For Sr2PdO3 (Immm), the strain normal to the plane should come to -0.9 %, within 0.1 %, and the task is to find the biaxial strain in the (100) plane that does this. Calculations are made with PBE in VASP 6.6.1. Runs are possible only at the following settings: -1.5, -0.75, +0.75 and +1.5 %.

First run: at -0.75 %, the value is 0.5 %.

So far the result is too high. It is known that a crystal that is stretched in a plane usually gets thinner across it. That points to +0.75 % as the next setting, and it gives -0.5 %.

A linear estimate from the last two points puts the target near +1.35 %. I run at +1.5 %, the closest setting, and get -0.9 %.

That is close enough to the target of -0.9 %, and the search stops after three runs.